At which biaxial strain in the (001) plane does the effective electron mass of Ga2AsP (P-4m2) reach 0.320 mₑ, within 0.001 mₑ? This section answers the question with PBEsol calculations in VASP 6.6.1. Calculations are available at -4.5, -3, -1.5 and 0 % and at no other settings.

At 0 %, the first run gives a value of 0.073 mₑ.

The first run was made at an extreme setting, and the result was below the target. This leaves settings on one side only. We therefore try -3 % next and obtain 0.321 mₑ. That is close enough to 0.320 mₑ, and no further runs are needed.